Target: an ionisation energy of 5.219 eV, within 0.200 eV, among 12 films that contain zinc. Each candidate is calculated in turn with HISS in the unnamed code. The calculations use structures relaxed with HSE06. The table lists the band gap of the candidates, taken from earlier calculations.

<table>
<tr><th>candidate</th><th>crystal structure</th><th>film</th><th>band gap (eV)</th></tr>
<tr><td>ZnMoO4(110)</td><td>P2/c</td><td>3.6 Å</td><td>5.70</td></tr>
<tr><td>TiZnO3(10-11)</td><td>R-3</td><td>12.5 Å</td><td>5.43</td></tr>
<tr><td>ZnInAsSe(11-20)</td><td>R3m</td><td>8.3 Å</td><td>2.33</td></tr>
<tr><td>MgZn2P2(11-20)</td><td>P-3m1</td><td>7.8 Å</td><td>1.94</td></tr>
<tr><td>TaZn2N3(100)</td><td>Cmc2_1</td><td>4.9 Å</td><td>3.67</td></tr>
<tr><td>Y2ZnNiO6(11-20)</td><td>R-3</td><td>10.9 Å</td><td>2.63</td></tr>
<tr><td>ZnTe(11-20)</td><td>P6_422</td><td>11.4 Å</td><td>1.43</td></tr>
<tr><td>ZnSiO3(11-20)</td><td>R-3</td><td>9.5 Å</td><td>5.78</td></tr>
<tr><td>Zn2GaNO2(100)</td><td>Cmc2_1</td><td>14.4 Å</td><td>3.59</td></tr>
<tr><td>ZnP2(100)</td><td>Pna2_1</td><td>9.2 Å</td><td>2.35</td></tr>
<tr><td>ZrZnN2(11-20)</td><td>P3m1</td><td>9.8 Å</td><td>3.74</td></tr>
<tr><td>ZnCN2(110)</td><td>I-42d</td><td>9.3 Å</td><td>5.24</td></tr>
</table>

The choice is guided by earlier results for films that contain zinc: where the band gap is larger, the ionisation energy is mostly higher as well.

TaZn2N3(100) comes first and gives 6.390 eV.

This is too high, so a crystal with a smaller band gap is next: ZnP2(100), at 2.35 eV. It gives 5.601 eV.

The last two results, joined by a straight line, point to a band gap of about 1.71 eV. The nearest candidate left is MgZn2P2(11-20) (1.94 eV), which gives 5.164 eV.

This crystal satisfies the target within tolerance and is the one sought.